**Search for the pressure that gives Si5Ge2Sn2C (Imm2) a target lattice parameter c**

At which pressure does Si5Ge2Sn2C (Imm2) have a lattice parameter c of 27.579 Å? A deviation of up to 0.030 Å is accepted. The search uses PBEsol calculations run in the unnamed code. Only the settings 0, 1.5, 3 and 6 GPa are available for runs.

Run 1: 0 GPa. Result: 27.867 Å. Status: the value is too high. Known relation: pressure usually shortens the lattice parameters. Next setting: 1.5 GPa. Result: 27.711 Å. The last two results define a straight line. It meets the target near 2.8 GPa. The next run is at 3 GPa, the nearest available setting, and gives 27.569 Å. The tolerance is met. The search concludes with three runs in total.